# Controlling the minimum direct gap of ZrO2 (P2_1/c) through the biaxial strain in the (001) plane

To determine the biaxial strain in the (001) plane at which ZrO2 (P2_1/c) attains a minimum direct gap of 5.638 eV, within 0.020 eV, a series of HSE06@PBE calculations was carried out in GPAW 26.7.0. All calculations start from geometries that had been relaxed with PBEsol. Only the settings -4.5, -3, -1.5 and 0 % can be examined, as the runs are restricted to these values.

Starting at −4.5 %, the calculation gives 6.094 eV. With the first run placed at one end of the range of settings and its result too high, the remaining candidates all lay on one side, and the following run, at −1.5 %, gave 5.699 eV. A further step in the same direction, to 0 %, yields 5.635 eV. That result falls within the tolerance, which brought the search to an end. An interpolation between the calculated points places an exact value of 5.638 eV near −0.07 %.